# Screening crystals of three elements for a target minimum optical phonon frequency

Search among 10 crystals of three elements for a minimum optical phonon frequency of 86.66 cm⁻¹ (tolerance 4.00 cm⁻¹). Each candidate run separately, r2SCAN+D4 in the unnamed code. Earlier calculations give the following volume per atom for the candidates.

\begin{tabular}{lr}
\hline
candidate & volume per atom (Å³) \\
\hline
SrSiO3 (cubic perovskite) & 9.72 \\
LiGaSe2 (I-42d) & 22.99 \\
LiAlSe2 (I-42d) & 22.88 \\
RbMgF3 (cubic perovskite) & 13.31 \\
Li4AsH (I4\_1/a) & 15.02 \\
AlAuS2 (P6\_3/mmc) & 19.14 \\
LiInSe2 (I-42d) & 25.96 \\
Ga2SiS (I-42d) & 21.25 \\
InB3As4 (P-43m) & 16.98 \\
BiSbSe3 (R3m) & 28.30 \\
\hline
\end{tabular}

For crystals of three elements, earlier results give a trend: where the volume per atom is larger, the minimum optical phonon frequency is mostly lower. The choice of candidates follows this.

First candidate: AlAuS2. Minimum optical phonon frequency: 33.09 cm⁻¹. Below target, so smaller volume per atom next: Li4AsH, volume per atom 15.02 Å³, gives 90.26 cm⁻¹. This is the crystal sought. Search closed.